The task was to find which of 8 crystals that contain hydrogen had a band gap of 1.513 eV, within 0.100 eV. The band gap was calculated with LDA in GPAW for one candidate at a time. The calculations started from crystal structures that had been relaxed with PBE. The following table lists the mean atomic mass, already known for each candidate.

\begin{tabular}{lrr}
\hline
candidate & structure & mean atomic mass (u) \\
\hline
LuH2Cl & P6/mmm & 53.1 \\
AlH3S3 & P2\_12\_12\_1 & 18.0 \\
AlH3Se3 & P2\_12\_12\_1 & 38.1 \\
K2SnH6O6 & R-3 & 19.9 \\
AlH3O3 & P2\_12\_12\_1 & 11.1 \\
CaPbH4 & Pmn2\_1 & 41.9 \\
BaH2 & P-62m & 46.4 \\
CsKSnH6O6 & R3 & 26.2 \\
\hline
\end{tabular}

Among crystals that contain hydrogen, earlier results indicated that the band gap was mostly smaller where the mean atomic mass was higher. The search was guided by this.

The search began with AlH3O3. Its band gap was calculated as 5.499 eV. The result was above the target, and we moved to a higher mean atomic mass with CaPbH4 (41.9 u), which gave 0.000 eV. The last two results, joined by a straight line, suggested a mean atomic mass of about 33.4 u. The next run was therefore for AlH3Se3, at 38.1 u, and gave 1.528 eV. This crystal met the requirement, and no further candidates were checked.